The exercise asked at which thickness of a film with (001) faces the band gap of SrS (rock salt) reached 2.541 eV, within 0.005 eV. Calculations with AM05 in SIESTA were used to answer it. All crystal structures had been relaxed beforehand with r2SCAN. Runs could be carried out only at 9, 12, 14.9 and 17.9 Å, so the search was restricted to these settings.

At 17.9 Å, the first calculation gave 2.520 eV. With the first run at the end of the available range and its result too low, every remaining candidate lay on one side. We took 12 Å next and obtained 2.574 eV. Since the results at 12 Å and 17.9 Å bracketed the target, we tried 14.9 Å, which lies between them, and obtained 2.539 eV. The result was close enough to 2.541 eV, within the tolerance, and the search stopped here.